Wanted is the strain along [100] under uniaxial stress at which the minimum direct gap of SiO2 (rutile) comes to 5.39 eV, give or take 0.01 eV. The answer comes from calculations with PBEsol in ABINIT 10.8.3. Results can be obtained at -1, 0, +1 and +2 % only.

A first calculation at 0 % yields 5.44 eV. This is above the target. To learn which way to go, a second run is made at −1 %. It gives 5.50 eV.

The linear estimate from the last two runs is about +0.8 %. The next run uses the nearest available setting, +1 %, and gives 5.39 eV. This matches the target of 5.39 eV within the tolerance. The search stops here.